The aim here is to find the strain along [100] under uniaxial stress at which GaAlP2 (P-4m2) has a mean nearest-neighbour distance of 2.3633 Å, to within 0.0001 Å, using PBEsol in VASP 6.6.1. The choice is restricted to the settings -1.5, 0, +1.5 and +3 %, since runs are possible at these values only.

A first calculation at 0 % yields 2.3613 Å.

It is well established that stretching a crystal usually moves its atoms apart. With the current value too low, the sensible next choice is +1.5 %, and it yields 2.3629 Å.

That moved toward the target without reaching it, so the next run goes further, to +3 %, and gives 2.3635 Å.

The search ends without a setting that meets the tolerance. The target of 2.3633 Å lies between the results for +1.5 % and +3 %, two neighbouring settings, but neither is close enough. The nearer of the two is +3 %, with 2.3635 Å, and a straight line between the two results reaches the target at about +2.5 %.